Matching a required mean nearest-neighbour distance within crystals that contain lanthanum

This entry records a search among 15 crystals that contain lanthanum for one with a mean nearest-neighbour distance of 1.999 Å, within 0.040 Å. Candidates are calculated one after another with PBE, using SIESTA 5.4.2. The mean atomic mass of each candidate is already known and is listed below.

```
candidate   structure  mean atomic mass (u)
La4PS3          Pm-3m                  85.3
La2AlNiO6         R-3                  45.9
La2LuYO6           Pm                  63.8
LaIr3B2        P6/mmm                 122.9
SrLaScO4         I4mm                  47.9
LaSe        rock salt                 108.9
La2NiSi6         Amm2                  56.1
LaNbO4         I4_1/a                  49.3
Sr2LaTaAs4       C2/m                  99.3
La3Si2F         P-4m2                  82.0
LaPd2Si2       I4/mmm                  81.6
La2ZnPtGe2      P-6m2                 113.9
La2YScO6           Pm                  50.8
Li2LaCd       Heusler                  66.3
Cs2NaLaCl6      Fm-3m                  64.0
```

For crystals that contain lanthanum, previous results suggest that the mean nearest-neighbour distance is mostly larger when the mean atomic mass is higher, and the candidates are chosen with this in mind.

1. The first candidate is Li2LaCd, with a mean nearest-neighbour distance of 3.116 Å.
2. Since this lies above the target, the next candidate is La2AlNiO6, with a lower mean atomic mass of 45.9 u. It gives 2.036 Å.

That matches the target of 1.999 Å, and the search stops after two runs.